### Density of Ge3SnO8 (P2) as a function of share of Ge replaced by Hf

This section determines the share of Ge replaced by Hf at which Ge3SnO8 (P2) has a density of 6.300 g/cm³, within 0.100 g/cm³, using SevenNet-l3i5 in SevenNet 0.13.0. Calculations can only be run at 0, 33.3, 66.7 and 100 %.

At 33.3 %, the first run gives 7.183 g/cm³.

One run leaves the direction open, and the value is too high. The second run, at 66.7 %, gives 8.041 g/cm³.

As the last step led away from the target, 0 % is tried next, giving 6.290 g/cm³.

With this, the search is complete after three runs.